### RbPbCl3 (cubic perovskite): the pressure needed for a wanted band gap

I search for the pressure that brings the band gap of RbPbCl3 (cubic perovskite) to 1.975 eV ± 0.020 eV, calculating with PW91 in FLEUR. The crystal structures were relaxed beforehand with r2SCAN. I can run calculations only at the following settings: 0, 0.5, 1 and 2 GPa.

Starting at 0 GPa, I get 2.068 eV. My first run used the setting at one end of the range, and its result came out too high. That leaves only settings on one side, so I ran 1 GPa next, which gives 1.911 eV. The linear estimate from the last two runs is about 0.59 GPa. I run the closest setting, 0.5 GPa, and get 1.989 eV. It matches the target of 1.975 eV within the tolerance. Search complete.